This search covered 11 crystals that contain aluminium and sought an elastic constant C11 of 290.1 GPa, within 10.0 GPa. Each candidate was calculated individually with PET-OMat-S using UPET 0.3.1.

Values of the mean nearest-neighbour distance from earlier calculations were available for all candidates and are given below.

```json
[
  {"candidate": "AlNiAg2 (F-43m)", "mean nearest-neighbour distance (Å)": 2.697},
  {"candidate": "Al2GaN3 (I-4m2)", "mean nearest-neighbour distance (Å)": 1.915},
  {"candidate": "Nb2AlN (P6_3/mmc)", "mean nearest-neighbour distance (Å)": 2.368},
  {"candidate": "AlGa4Sb3P2 (R3m)", "mean nearest-neighbour distance (Å)": 2.507},
  {"candidate": "Zn2AlCo3 (I4/mmm)", "mean nearest-neighbour distance (Å)": 2.476},
  {"candidate": "AlCuIr2 (P3m1)", "mean nearest-neighbour distance (Å)": 2.604},
  {"candidate": "Al5GaN6 (P-6m2)", "mean nearest-neighbour distance (Å)": 1.915},
  {"candidate": "Al3Cu2Pt (P4/mmm)", "mean nearest-neighbour distance (Å)": 2.622},
  {"candidate": "Al2AgSn2Sb (P-6m2)", "mean nearest-neighbour distance (Å)": 2.922},
  {"candidate": "Sc6AlGaC2 (P4/mmm)", "mean nearest-neighbour distance (Å)": 2.433},
  {"candidate": "Al2PN (R3m)", "mean nearest-neighbour distance (Å)": 2.038}
]
```

Previous results on crystals that contain aluminium showed the mean nearest-neighbour distance and the elastic constant C11 mostly moving in opposite directions, those with a larger mean nearest-neighbour distance having a lower elastic constant C11. This guided the search. First, 374.0 GPa was obtained for AlCuIr2. The value lay above the target, and the search moved to a larger mean nearest-neighbour distance. The candidate Al2AgSn2Sb, with a mean nearest-neighbour distance of 2.922 Å, gave 72.2 GPa. A linear estimate from the last two results indicated a mean nearest-neighbour distance of about 2.692 Å. The nearest remaining candidate, AlNiAg2 (2.697 Å), yielded 115.3 GPa. The result fell short of the target, so a candidate with a smaller mean nearest-neighbour distance was calculated next. For Al3Cu2Pt, with 2.622 Å, the result was 134.5 GPa. The interval from 2.604 Å to 2.622 Å in mean nearest-neighbour distance was indicated by the results and the search rule as the location of the wanted crystal. No untried candidate lay within it, so the search was closed. The closest computed value was that of AlCuIr2, 374.0 GPa.